The question is which of 14 films with (0001) faces has an ionisation energy of 4.87 eV, within 0.20 eV. The ionisation energy is calculated with PBE in Quantum ESPRESSO 7.5, one candidate at a time.

For each candidate the band gap is already known from earlier calculations, and these values are collected in the following table.

```
candidate       crystal structure                     film  band gap (eV)
MgSnO3(0001)                  R-3                   19.0 Å          2.720
AlN(0001)                P6_3/mmc                   12.6 Å          3.227
GeO2(0001)                      –   10 Å, O at the surface          3.273
Ga2O3(0001)                     –   9 Å, Ga at the surface          2.666
Si(0001)                 P6_3/mmc         12.7 Å, H-capped          0.751
MgSiO3(0001)                  R-3                   18.3 Å          4.023
SnO2(0001)                 P3_121                   10.6 Å          1.750
Cu3AgO2(0001)                R-3m                    6.1 Å          1.014
ZnSnO3(0001)                  R-3                   14.3 Å          1.724
LuF3(0001)                  P-3c1                    3.4 Å          5.886
SiGe(0001)                   R-3m          6.5 Å, H-capped          1.318
Na3Sb(0001)              P6_3/mmc                    4.8 Å          0.562
InCu3O2(0001)                R-3m                    6.5 Å          0.895
Sc2Al5N7(0001)                  –  15 Å, Sc at the surface          2.222
```

Earlier results for films with (0001) faces show that those with a larger band gap mostly have a higher ionisation energy, and this guides the choice of candidates.

Starting with GeO2(0001), the calculation gives 8.26 eV.

To bring the result down, a crystal with a smaller band gap is needed, and Na3Sb(0001), with a band gap of 0.562 eV, gives 2.77 eV.

By a linear estimate from the last two results, the target corresponds to a band gap near 1.599 eV. The closest remaining candidate is ZnSnO3(0001) (1.724 eV), which yields 6.87 eV.

Following a straight line through the last two results, the target should lie at a band gap of about 1.157 eV. The nearest candidate still available is Cu3AgO2(0001), with 1.014 eV, and it gives 5.45 eV.

A linear estimate through the previous two points places the target at a band gap near 0.724 eV. Of the untried candidates, Si(0001) with 0.751 eV lies closest and comes out at 4.57 eV.

Since the result lies below the target, the next candidate should have a larger band gap. The crystal InCu3O2(0001), with 0.895 eV, gives 4.71 eV.

This meets the target of 4.87 eV within the tolerance, so this crystal is the match, after six runs.